Finding the biaxial strain in the (001) plane at which B2SbAs (P-4m2) reaches a target mean nearest-neighbour distance

Question: at which biaxial strain in the (001) plane does the mean nearest-neighbour distance of B2SbAs (P-4m2) reach 2.169 Å, within 0.002 Å? Calculations with PBEsol in VASP answer it. Runs are possible only at 0, +1.2, +2.4 and +3.6 %.

At 0 %, the first result is 2.141 Å.

The value so far is too low. Since stretching a crystal usually moves its atoms apart, the next run uses +2.4 %. It gives 2.168 Å.

This meets the target of 2.169 Å within the tolerance, and the search stops.